We determine, with PET-OMAD-S in UPET, the biaxial strain in the (0001) plane at which Al2Ga3InN6 (R3) attains a density of 5.71 g/cm³ to within 0.02 g/cm³. Calculations are available only at -3, -1.5, 0, +1.5 and +3 %.

At −1.5 %, the result is 5.60 g/cm³.

The value is too low. Since stretching a crystal usually lowers its density, the next setting is −3 %, which gives 5.72 g/cm³.

This is within tolerance of the target, and no further runs are needed.

By interpolation, the value 5.71 g/cm³ itself corresponds to about −2.88 %.